We are given 15 crystals of three elements and wish to find one whose degree of spin polarisation near the Fermi level lies within 3 % of 93 %. The degree of spin polarisation near the Fermi level is computed for a single candidate at a time, with r2SCAN in GPAW 26.7.0.

Each candidate's mean atomic mass is available in advance, and the values are set out below.

| candidate | mean atomic mass (u) |
|---|---|
| MnGaPt2 (Heusler) | 129 |
| Mg2FeCl6 (Fm-3m) | 35 |
| CeZnCu (Imm2) | 90 |
| Mn2Pd5Pt (P4/mmm) | 105 |
| Co6NiPt (P-6m2) | 76 |
| NbCo2Pt (P4/mmm) | 101 |
| TiIrO3 (R3c) | 58 |
| NiBiO3 (R3m) | 63 |
| K2IrF6 (P-3m1) | 43 |
| Mg2FeF6 (Fm-3m) | 24 |
| Tl2MoCl6 (Fm-3m) | 80 |
| MnGaNi2 (Heusler) | 61 |
| InFe6Si (R-3m) | 60 |
| NbAlCo2 (Heusler) | 59 |
| CeIr3B (Pm-3m) | 146 |

In earlier results for crystals of three elements, those with a higher mean atomic mass have mostly had a lower degree of spin polarisation near the Fermi level, so we choose candidates with this in mind. The search opens with Mg2FeCl6, which gives 84 %. That is too low, so we turn to a crystal with a lower mean atomic mass: Mg2FeF6, whose mean atomic mass is 24 u. It gives 94 %. That matches the target of 93 %, so this crystal is the one sought.